Dependence of the energy above the undeformed crystal of ScAl3 (Cu3Au type) on uniaxial strain along z

Target: an energy above the undeformed crystal of 5.7 meV/atom ± 0.4 meV/atom for ScAl3 (Cu3Au type). Parameter varied: uniaxial strain along z. Method: PBE, the unnamed code. Only the settings -3, -2.4, -1.8, -1.2 and −0.6 % are available for the calculations.

An initial run at −1.8 % returns 3.2 meV/atom. At this stage the result is too low, and the energy rises as the crystal is deformed further. Setting −2.4 % is therefore run next. It gives 5.8 meV/atom. The result agrees with the target of 5.7 meV/atom to within the tolerance, so the search is complete after two runs.